The aim here is to find the biaxial strain in the (001) plane at which Y2C3N6 (C2/m) has a band gap of 2.56 eV, give or take 0.01 eV, using calculations with r2SCAN in the unnamed code. The calculations can only be run at a fixed set of settings, however: -4.5, -3, -1.5 and 0 %.

We begin at -3 %, which yields 2.64 eV.

That is too high, and a single run does not show which way to go, so a second is made at -4.5 %. It gives 2.56 eV. Close enough to the target of 2.56 eV, that result ends the search.